We are given 14 crystals that contain indium. We look for one whose formation energy equals −0.4201 eV/atom to within 0.0800 eV/atom. Each candidate is calculated separately with PBE in Quantum ESPRESSO. Earlier calculations provide one number per candidate, the volume per atom. The table shows them.

| candidate | volume per atom (Å³) |
|---|---|
| In3Pd2 (P-3m1) | 20.8 |
| AlIn5P6 (P3m1) | 25.4 |
| InTe (rock salt) | 30.9 |
| In4Sb3As (P-43m) | 34.6 |
| RbZr2InO6 (I-42m) | 13.7 |
| GaIn3N4 (P6_3mc) | 14.8 |
| InCu2Au (P-3m1) | 16.7 |
| ScInN2 (Pmmn) | 12.2 |
| AlInAg2O4 (P-6m2) | 13.3 |
| Sc2AlInN4 (Cmmm) | 11.2 |
| Li4AlGa2InO8 (C2) | 11.9 |
| InCuO2 (P4mm) | 13.2 |
| In4As3P (I-42m) | 28.8 |
| In4Ag (Ccce) | 26.1 |

Earlier results give us a guide for crystals that contain indium. The volume per atom and the formation energy mostly rise together in them. So a larger volume per atom points to a higher formation energy.

We start with Li4AlGa2InO8. The calculation gives −2.0929 eV/atom. The result falls short of the target. The next candidate should have a larger volume per atom. We take In4As3P, whose volume per atom is 28.8 Å³, and obtain −0.2384 eV/atom. From the last two points, a straight line predicts a volume per atom of roughly 27.1 Å³. The nearest remaining crystal is In4Ag, with 26.1 Å³. It yields 0.0044 eV/atom. The rule of thumb fails for In4Ag. Its result lies further from the target. The volume per atom is only a rough guide, and we continue. We are above the target. We therefore move to a smaller volume per atom. The candidate In3Pd2 has 20.8 Å³ and gives −0.4651 eV/atom. The result for In3Pd2, −0.4651 eV/atom, meets the target of −0.4201 eV/atom. The search took four runs.